At what share of Al replaced by In does the mean nearest-neighbour distance of Al5GaN6 (P31m) come to 1.8925 Å, within 0.0080 Å? This is answered by calculations with PET-MAD-S 1.6, carried out in UPET. The settings covered by the runs are 0, 20, 60, 80 and 100 %. No other settings can be checked with this data.

A first run is made at 20 %. It gives 1.9127 Å. This is too high. With one run it is not yet clear which way to go, so a second run is made at 60 %. It gives 1.9658 Å. A straight line through the last two runs reaches the target at about 5 %. The nearest available setting is 0 %, which gives 1.8930 Å. That lies close enough to the target of 1.8925 Å, so no further runs are needed.

The following table gives each of these runs in turn, in the same order as they were carried out.

| share replaced (%) | mean nearest-neighbour distance (Å) |
|---|---|
| 20 | 1.9127 |
| 60 | 1.9658 |
| 0 | 1.8930 |